The question is which of 12 crystals that contain oxygen has an effective electron mass of 0.406 mₑ, within 0.050 mₑ. I calculated the effective electron mass one candidate at a time with AM05 in Quantum ESPRESSO. The crystal structures come from a prior r2SCAN relaxation. From earlier calculations I already had the minimum direct gap of each candidate:

\begin{tabular}{lrr}
\hline
candidate & structure & minimum direct gap (eV) \\
\hline
La2ScAlO6 & P4/mmm & 2.846 \\
BaSrZr2O6 & Imm2 & 3.529 \\
LaYMgO4 & I4mm & 2.814 \\
La2SiGeO7 & Cm & 4.430 \\
Al2SiGeO7 & Cm & 3.736 \\
In2SiGeO7 & Cm & 2.487 \\
HfGeO4 & R-3m & 2.021 \\
LaMgScO4 & I4mm & 2.873 \\
CaZn2O3 & P3m1 & 1.240 \\
CsNbO3 & Amm2 & 4.348 \\
CaTiMoO6 & P312 & 2.835 \\
KYSn2O6 & Fm-3m & 1.544 \\
\hline
\end{tabular}

Earlier results for crystals that contain oxygen suggest that the effective electron mass is mostly larger when the minimum direct gap is larger. That guided my choice. For CaZn2O3, my first candidate, the effective electron mass is 0.231 mₑ. The value is too low, so KYSn2O6 is tried next for its larger minimum direct gap of 1.544 eV. It gives 0.210 mₑ. That result for KYSn2O6 goes against the trend, so the minimum direct gap alone doesn't decide it. I continued from this point. To bring the value up, HfGeO4 is chosen for its larger minimum direct gap (2.021 eV). Result: 0.384 mₑ. So this is the crystal I was looking for.